Calculations with PBEsol in VASP serve to determine the pressure at which Hf2SiGeO8 (I-4) reaches a minimum direct gap of 4.868 eV, within 0.010 eV. The accessible settings are limited to 0, 3, 6 and 12 GPa, and no intermediate values can be run.

A first run at 0 GPa yields 4.653 eV. Because the opening run used the extreme setting and fell short of the target, the remaining options all lie on one side of it. Next in line is 3 GPa, with a result of 4.712 eV. Using a straight line through the last two runs, the estimate is about 10.9 GPa. The nearest setting, 12 GPa, yields 4.870 eV. This meets the target of 4.868 eV within the tolerance, and no further runs are needed after three runs.

All runs described above are listed below in the order in which they were made.

```
pressure (GPa),minimum direct gap (eV)
0,4.653
3,4.712
12,4.870
```